## Finding a chosen longitudinal speed of sound among crystals that contain vanadium

Using UPET 0.3.1 with PET-OMat-S, candidates among 14 crystals that contain vanadium are calculated one by one until one has a longitudinal speed of sound of 6.562 km/s, within 0.100 km/s.

Already available for all candidates is the mean atomic mass:

```
candidate	structure	mean atomic mass (u)
V2ReW	Heusler	117.98
Zr6HfVN8	P2/m	55.55
TiNb2VO8	C2/m	34.38
Nb2VRe	P2/m	105.74
Ta2VW3C6	Cm	86.37
VCu3	P4/mmm	60.40
V2Pd2Si3Ge	Pm	58.95
TaVC2	R-3m	63.98
HfVO4	Pc	48.90
Ba2VBiO6	I4/m	63.06
KBaV2O6	Fm-3m	37.43
VMoSi3Ge	Amm2	50.63
TaNb2V3N6	P-6	50.30
Mg2VO3	Immm	24.59
```

Choice of candidate uses a trend from earlier results: among crystals that contain vanadium, those with a higher mean atomic mass mostly have a lower longitudinal speed of sound.

The first calculation, for KBaV2O6, gives 7.663 km/s.

The result is above target. Next comes TaVC2, whose mean atomic mass is higher at 63.98 u, and it gives 7.106 km/s.

Drawing a straight line through the two latest points gives a mean atomic mass of roughly 89.91 u. Ta2VW3C6, with 86.37 u, is nearest and yields 6.620 km/s.

Match found. The search ends with this crystal.